Tuning the uniaxial stress of WMo (Pmm2) by adjusting the strain along [010] under uniaxial stress

This search looks for the strain along [010] under uniaxial stress that brings the uniaxial stress of WMo (Pmm2) to -4.4 GPa, with a tolerance of 0.9 GPa, using EAM calculations run in LAMMPS. We were able to run the calculations at -2.4, -1.2, +1.2 and +2.4 %, and at no other settings.

The initial setting is +1.2 %, and it gives 4.2 GPa. With the value too high, the choice of the next setting follows from the fact that more stretching needs more tensile stress. Accordingly, -1.2 % is tried next, and it yields -4.3 GPa. This is within the tolerance, and the search ends with two runs in total.